## GaAlAs2 (R3m): biaxial strain in the (0001) plane required for a target density

The task is to find the biaxial strain in the (0001) plane that brings the density of GaAlAs2 (R3m) to 4.41 g/cm³, within 0.01 g/cm³, with PBE+D3(BJ) calculations in CP2K. Calculations are available only at -1, 0, +1 and +2 %.

At 0 %, the first run yields 4.47 g/cm³. The value so far is too high. Since stretching a crystal usually lowers its density, the next setting is +2 %, which gives 4.34 g/cm³. A straight line through the last two runs reaches the target at about +0.9 %. The nearest available setting, +1 %, gives 4.41 g/cm³. The search thus ends after three runs, the target of 4.41 g/cm³ being met within the tolerance.